Exercise: at which pressure does the lattice parameter c of BN (P-6m2) reach 6.413 Å, within 0.030 Å? We answer this with GFN1-xTB calculations in tblite. Consider only 0, 0.5, 1 and 1.5 GPa, since runs at any other setting are not possible here.

At 1.5 GPa, the calculation yields 6.282 Å. The current result is too low. It is known that pressure usually shortens the lattice parameters. The search therefore moves to 0.5 GPa, which gives 6.568 Å.

Drawing a straight line through the last two results puts the target near 1.04 GPa. The closest setting available is 1 GPa. It gives 6.407 Å. The value 6.407 Å at 1 GPa satisfies the condition. The search ends after three runs.

All runs are tabulated below in the order performed.

| pressure (GPa) | c (Å) |
|---|---|
| 1.5 | 6.282 |
| 0.5 | 6.568 |
| 1 | 6.407 |